Goal: find the strain along [0001] under uniaxial stress at which Al2CoPt (P3m1) has a density of 9.171 g/cm³, give or take 0.008 g/cm³. Method: PBEsol in VASP 6.6.1. The runs are limited to the following settings: 0, +1, +2 and +3 %.

Run 1 at 0 % comes out at 9.189 g/cm³.
The value so far is too high. Since stretching a crystal usually lowers its density, the next run goes to +1 %, which gives 9.150 g/cm³.
This search ends without a match. The target, 9.171 g/cm³, falls between the results for the neighbouring settings 0 % and +1 %, and neither is close enough. 0 % comes nearest, with 9.189 g/cm³. A linear estimate puts the target at roughly +0.5 %.